# Selection from point defects in crystals that contain zinc on the basis of defect formation energy

A crystal with a defect formation energy of 0.57 eV, within 0.10 eV, was searched for among 11 point defects in crystals that contain zinc. To this end, the defect formation energy was computed with UPET, using PET-OMAD-S, for one candidate at a time.

Values of the outward shift of the neighbours are available from earlier calculations for all candidates and are collected in the following table.

| candidate | crystal structure | defect | mean outward shift of neighbours (Å) |
|---|---|---|---|
| NaZnSb | P4/nmm | Zn-on-Na antisite, −1.5% biaxial strain in the (001) plane, cell of 24 atoms | -0.05 |
| ZnCd2Te3 | I-4m2 | Zn-on-Cd antisite, cell of 30 atoms | -0.14 |
| ZnTe | wurtzite | Te vacancy, cell of 35 atoms | -0.14 |
| MgZn3Se2S2 | P3m1 | Zn-on-Mg antisite, cell of 32 atoms | -0.08 |
| Li6ZnAg | R-3m | Ag-on-Zn antisite, cell of 32 atoms | 0.01 |
| LaYZn5Pd5 | P3m1 | Pd vacancy (next to 6 Pd and 2 Zn), cell of 35 atoms | -0.12 |
| ZnPd | R-3m | Zn vacancy, cell of 31 atoms | -0.04 |
| Zn6Te5Se | P31m | Te vacancy (site 1 of 2), cell of 35 atoms | -0.36 |
| Mg4ZnCdAs4 | P1 | Zn-on-As antisite (next to 1 Cd and 6 Mg), cell of 30 atoms | -0.04 |
| ZnCu7 | P2/m | Zn vacancy, cell of 31 atoms | -0.04 |
| Zn6TeSeS4 | P3m1 | S vacancy (site 1 of 4), cell of 35 atoms | -0.35 |

The choice of the next candidate was based on earlier results for point defects in crystals that contain zinc, according to which a larger outward shift of the neighbours is mostly accompanied by a lower defect formation energy.

The first candidate was the Zn-on-Na antisite in NaZnSb, for which a defect formation energy of 1.65 eV was obtained.

A crystal with a larger outward shift of the neighbours was required, since the result was too high. For the Zn vacancy in ZnPd, with -0.04 Å, the calculation yielded 0.64 eV.

This crystal matches the target of 0.57 eV within the tolerance and was accordingly taken as the result of the search.